**Matching a target Debye temperature within crystals of space group Imm2**

Among 10 crystals of space group Imm2, I look for one whose Debye temperature is 253.1 K within 10.0 K. Each candidate gets its own PET-OMAD-S calculation in UPET. For each candidate, the mean nearest-neighbour distance from earlier calculations is:

| candidate | mean nearest-neighbour distance (Å) |
|---|---|
| GaIn2AsN2 | 2.1642 |
| MgCd2S3 | 2.4697 |
| Zr3Hf3N8 | 2.1047 |
| SiSn8C | 2.5997 |
| Al3Sb2P | 2.4727 |
| AlGaInSb3 | 2.6878 |
| Ta2NbV2C5 | 2.1213 |
| Al3As2P | 2.3998 |
| Al2In3Sb3P2 | 2.5968 |
| B3SbAsP | 2.0612 |

In earlier results for crystals of space group Imm2, the Debye temperature mostly went down when the mean nearest-neighbour distance went up. This guides the search.

The first candidate is Al2In3Sb3P2, with a Debye temperature of 237.0 K.

Since this falls short, the next candidate should have a smaller mean nearest-neighbour distance. I choose MgCd2S3, at 2.4697 Å, and get 237.6 K.

The result is below the target. Next is Al3As2P, with a smaller mean nearest-neighbour distance of 2.3998 Å, which gives 399.3 K.

I did not find a suitable crystal. Based on the results and the guiding rule, the target of 253.1 K calls for a mean nearest-neighbour distance between 2.3998 Å and 2.4697 Å, and the candidates not yet computed all lie outside that range. Over three runs, the closest result was for MgCd2S3, with 237.6 K.